## Search for a target elastic constant C11 among crystals of four elements

Which of 17 crystals of four elements has an elastic constant C11 of 205.04 GPa, within 10.00 GPa? The elastic constant C11 is calculated for one candidate at a time with PET-OMAD-S in UPET. For each candidate, the mean nearest-neighbour distance from earlier calculations is as follows.

```
candidate	structure	mean nearest-neighbour distance (Å)
Pb3TeSeS	P3m1	3.0373
Sc3Al2GaN6	R3	1.9482
Y3Sc2InN6	P3m1	2.3342
Y2ScInN4	R3m	2.3352
GaAgSnS4	I-4	2.3387
Zn2GeSnO6	R3	1.9412
Hf2Ti2CN	I-4m2	2.1480
TaNbV2O10	P4	1.7322
BaZrAg2Sb4	P4mm	2.9677
ZrTaW2N4	R-3m	2.1689
TaNb5CN5	P3m1	2.1650
ZnCd2TeSe2	P3m1	2.5684
HfTaV2Ge2	P4mm	2.5889
Zr2Si4Ge3C3	P3m1	2.1271
Mg2Cd4Se5S	P3m1	2.5804
Pb4Te2SeS	R3m	2.9176
TiNbAl4Cu2	P-4m2	2.6852
```

Among crystals of four elements, a larger mean nearest-neighbour distance has mostly gone with a lower elastic constant C11 in earlier results. The choice of candidates follows this rule.

1. Y3Sc2InN6 is taken first and gives 337.52 GPa.
2. Too high, so the search turns to a larger mean nearest-neighbour distance, choosing TiNbAl4Cu2 (2.6852 Å), which gives 178.23 GPa.
3. From the last two results, a linear estimate gives a mean nearest-neighbour distance of about 2.6261 Å. The closest candidate left is HfTaV2Ge2 (2.5889 Å), which gives 200.24 GPa.

This crystal meets the criterion, and the search concludes after three runs.